We seek the biaxial strain in the (001) plane for which the calculated in-plane stress of NaSr2LaTi4O12 (P-42m) equals -3.6 GPa within 0.5 GPa. All runs use PBE in the unnamed plane-wave code. The setting can take only the values -1.6, -0.8, +0.8 and +1.6 %, and each run uses one of these.

The search starts at +1.6 %. The result there is 4.6 GPa. The value so far is too high. Since more stretching needs more tensile stress, the next setting is -0.8 %, which gives -2.4 GPa. Since the last step did not go far enough, the search proceeds to -1.6 %, where the result is -5.0 GPa. The target of -3.6 GPa falls between the results of two adjacent settings, -1.6 % and -0.8 %. Both miss the tolerance. The nearer result belongs to -0.8 % and is -2.4 GPa. On a straight line between the two results, the target is reached at about -1.17 %.

The table that follows summarizes every run above, ordered as performed.

<table>
<tr><th>strain (%)</th><th>in-plane stress (GPa)</th></tr>
<tr><td>1.6</td><td>4.6</td></tr>
<tr><td>-0.8</td><td>-2.4</td></tr>
<tr><td>-1.6</td><td>-5.0</td></tr>
</table>